At which biaxial strain in the (0001) plane does the minimum direct gap of MoS2 (P6_3/mmc) come to 1.46 eV, within 0.02 eV? Calculations with WC, run in FLEUR, are used to settle this. The geometries entering the workflow had already been relaxed using PBE+D3(BJ), not the method of the property calculations. Calculations are limited to a fixed set of settings, namely 0, +1.2, +2.4 and +3.6 %.

Starting at 0 %, the workflow obtains 1.70 eV. With the starting setting at the edge of what is available and its result above the target, the search can only proceed in one direction. It moves to +1.2 %, where the calculation returns 1.57 eV. A straight line through the last two runs reaches the target at about +2.2 %. The nearest available setting is +2.4 %, which gives 1.45 eV. This meets the target within the allowed tolerance, and the search ends with three runs in total.